# Identifying a crystal with a chosen density among crystals of space group P-3m1

This search targets a density of 6.83 g/cm³, within 0.30 g/cm³, among 16 crystals of space group P-3m1. Each candidate is calculated separately with PBEsol in the unnamed plane-wave code. The table lists each candidate with its known mean atomic mass.

| candidate | mean atomic mass (u) |
|---|---|
| HfTaC2 | 95.9 |
| TiAl2Ru3 | 67.5 |
| ZnMoN2 | 47.3 |
| NbAl2Ru3 | 75.0 |
| NiSn2 | 98.7 |
| Li3LaBi2 | 96.3 |
| Co3Ni2Ir | 81.1 |
| Hf4In2BO | 121.3 |
| Lu2SeO2 | 92.2 |
| MgBe2P2 | 20.9 |
| AgAu3 | 174.7 |
| Nb2Mo | 93.9 |
| Pr2SeO2 | 78.6 |
| Ti4V2CN | 39.9 |
| Nb3SnPb2O9 | 63.7 |
| PtTeSe | 133.9 |

The choice of the next candidate follows a trend seen in earlier results for crystals of space group P-3m1: a higher mean atomic mass mostly accompanies a higher density.

Starting with PtTeSe, we obtain a density of 10.19 g/cm³. This is too high, so a crystal with a lower mean atomic mass follows: Li3LaBi2, with 96.3 u. It gives 6.75 g/cm³. After two runs, this crystal is identified as the one sought.